The goal here is to find, among 9 crystals of four elements, one with a minimum direct gap of 1.764 eV, within 0.200 eV. Candidates were calculated one after another with HSE06@PBE in GPAW 26.7.0. The crystal structures were relaxed beforehand with PBE, a different method from the one used for the values here.

The candidates are listed below together with their mean atomic mass, which was already available.

```
candidate,mean atomic mass (u)
Zn6Hg2SeS7 (P3m1),68.55
K2CaC2O6 (R-3m),21.66
AlGa2BN4 (Cm),29.16
ZnSnSeS (P3m1),73.78
BaSrHf2O6 (Fm-3m),67.79
Zr2HfSiO8 (I-4),43.08
HfSi2GeO8 (R3m),36.27
KLaHf2O6 (C2/m),63.10
Si5SnPbC5 (P3),43.87
```

Earlier results for crystals of four elements show that those with a higher mean atomic mass mostly have a smaller minimum direct gap. This guides the choice of the next candidate.

A first calculation for AlGa2BN4 yields a minimum direct gap of 3.936 eV.

That is too high, so a crystal with a higher mean atomic mass comes next: Zr2HfSiO8, with a mean atomic mass of 43.08 u. It gives 6.210 eV.

The result for Zr2HfSiO8 moved away from the target, against the rule of thumb, so the mean atomic mass is not all that matters. The search continues. Since the value is too high, the next candidate should have a higher mean atomic mass. That is ZnSnSeS, at 73.78 u, and it yields 1.744 eV.

That matches the target of 1.764 eV, and the search ends with this crystal.